We looked for a crystal among 16 crystals that contain chlorine whose band gap is 1.3 eV, with a tolerance of 0.2 eV. Each candidate was calculated in turn with HSE06 in VASP 6.6.1. The geometries were relaxed first, using PBE+D3(BJ), and then kept fixed for these calculations. To guide the search, the table shows the known mean atomic mass of each candidate.

| candidate | structure | mean atomic mass (u) |
|---|---|---|
| ZrCl4 | C2/c | 46.6 |
| HfTiBr6Cl2 | P2 | 77.7 |
| MgCdBr2Cl2 | Cm | 61.2 |
| CdCl2 | Ibam | 61.1 |
| AlCuBr2Cl2 | Cm | 53.5 |
| BeCl2 | Ibam | 26.6 |
| SnCl4 | C2/c | 52.1 |
| CdHgAsCl | P3m1 | 105.8 |
| CuTe2Cl | P2_1/c | 88.5 |
| Al2Cu2Bi2S3Cl8 | P6_3/m | 57.6 |
| AlAuBr2Cl2 | Cm | 75.8 |
| TiAsCl | P3m1 | 52.7 |
| TaCl5 | P2_1/c | 59.7 |
| Ru2Br5Cl | Amm2 | 79.6 |
| MgZnCl4 | P2/m | 38.6 |
| CuHClF | R3m | 29.8 |

Previous results for crystals that contain chlorine suggest that the mean atomic mass and the band gap tend to move in opposite directions: a higher mean atomic mass mostly means a smaller band gap. We let this guide our choice. For BeCl2, our first candidate, we get a band gap of 7.9 eV. This is too high, so next we tried a crystal with a higher mean atomic mass: CuTe2Cl, whose mean atomic mass is 88.5 u. It gives 1.2 eV. Since this is within the tolerance of the target, we can stop here.